# Determination of the share of Ta replaced by Bi that gives Ta2O5 (Cmmm) a prescribed maximum gap near the Fermi level

For Ta2O5 (Cmmm), the share of Ta replaced by Bi is sought at which the maximum gap near the Fermi level equals 1.464 eV, within 0.060 eV. Calculations with r2SCAN, carried out in the unnamed code, provide the answer. Calculations can be performed only at the following settings: 0, 8.33, 12.5 and 25 %.

The first run, at 8.33 %, gives 2.130 eV. The value exceeds the target. One run alone does not indicate the direction of change, so a further run follows at 25 %, giving 1.443 eV.

The result is thus close enough to the target, and the search is complete after two runs. An interpolation between the runs places the exact value of 1.464 eV at approximately 24.49 %.